The question is at which share of Sb replaced by P the bulk modulus of In4Sb3As (P-43m) reaches 53.2 GPa, within 2.0 GPa. We answer it with PBE calculations in VASP 6.6.1. Only the settings 0, 33.3, 66.7 and 100 % can be used here, so any value in between has to be judged from these runs.

Starting at 100 %, we obtain 56.8 GPa.

Starting from an extreme setting, the first result was too high. Settings on that side are exhausted by definition, so we move inward to 33.3 %. The result there is 43.7 GPa.

A linear estimate from the last two runs puts the target near 82 %. We run at 66.7 %, the closest available setting, and get 49.2 GPa.

The target of 53.2 GPa is bracketed by 66.7 % and 100 %, two neighbouring settings, and no available setting hits it within the tolerance. We report 100 % as the closest, at 56.8 GPa. Drawing a straight line between the two results gives a crossing at about 84 %.